Searching crystals of space group P2/m for a chosen mean nearest-neighbour distance

In this example, the question is which of 13 crystals of space group P2/m has a mean nearest-neighbour distance of 2.837 Å, within 0.060 Å. We calculate the mean nearest-neighbour distance for one candidate at a time, using SevenNet-l3i5+D3(BJ) in SevenNet 0.13.0.

To guide the choice, the table below gives the known mean atomic mass for every candidate.

```
candidate,mean atomic mass (u)
ScAlCu2O4,32.9
Sc5GaN6,31.5
YAgH4O4,26.5
Sc5InN6,35.3
Sc5AlN6,28.0
BiSbTe3,142.7
Cd4SiSnO8,51.7
HfSeS,96.5
PtSnS4,73.7
Bi4Se3S3,116.9
ZrTi3O8,30.2
AgSbH4O4,29.8
W2Se3S,106.1
```

Earlier results for crystals of space group P2/m show that those with a higher mean atomic mass mostly have a larger mean nearest-neighbour distance. We can use this to guide the choice.

We begin with ScAlCu2O4. Its calculated mean nearest-neighbour distance is 1.882 Å.

Because the result is too low, we choose W2Se3S, whose mean atomic mass of 106.1 u is higher. Its result is 2.477 Å.

That falls short, so the next candidate is BiSbTe3, with a higher mean atomic mass of 142.7 u. Its result is 3.055 Å.

Using a straight line through the two latest results, the estimate is a mean atomic mass of about 128.9 u. Of the candidates left, Bi4Se3S3 (116.9 u) is closest, and its result is 2.815 Å.

This crystal matches the target, which ends the search after four runs.